## Selecting from films with (110) faces by surface energy

We have 9 films with (110) faces and want one with a surface energy of 0.594 J/m², within 0.070 J/m². The surface energy is calculated for one candidate at a time, with PET-OMat-S using UPET 0.3.1.

Earlier calculations already give the mean nearest-neighbour distance of each candidate, as listed in the table below.

```
candidate        crystal structure    film  mean nearest-neighbour distance (Å)
Al2CoNi(110)                P4/mmm   8.2 Å                               2.4375
Co(110)                        fcc   6.1 Å                               2.3895
AlNi2Cu(110)                  Pmm2   4.2 Å                               2.4469
TiZnNiCu(110)                 P4mm   8.6 Å                               2.4649
InCuSe2(110)                 I-42d   6.2 Å                               2.4349
RuSi(110)                CsCl type   4.2 Å                               2.4811
Cs2NaInCl6(110)              Fm-3m  14.8 Å                               2.7874
Sc5As4Se(110)                 I4/m  12.1 Å                               2.6319
MnCoNi2(110)                  Pmmm   6.2 Å                               2.4551
```

Among films with (110) faces, earlier results show a general pattern: where the mean nearest-neighbour distance is larger, the surface energy is mostly lower. This helps guide the search.

We begin with MnCoNi2(110). Its surface energy comes out as 1.964 J/m². This is too high, so a crystal with a larger mean nearest-neighbour distance comes next: Cs2NaInCl6(110), with 2.7874 Å. It gives 0.161 J/m². That is too low, so the next candidate should have a smaller mean nearest-neighbour distance: RuSi(110), at 2.4811 Å. It gives 1.755 J/m². This is above the target. A larger mean nearest-neighbour distance should help. Sc5As4Se(110) has a mean nearest-neighbour distance of 2.6319 Å, and its result is 1.076 J/m². After four runs, it is worth taking stock. The rule behind the search, together with the values computed so far, places the wanted mean nearest-neighbour distance between 2.6319 Å and 2.7874 Å. None of the candidates left to try has a value in that interval, so the search stops at this point. Of the crystals computed, Cs2NaInCl6(110) came closest, at 0.161 J/m².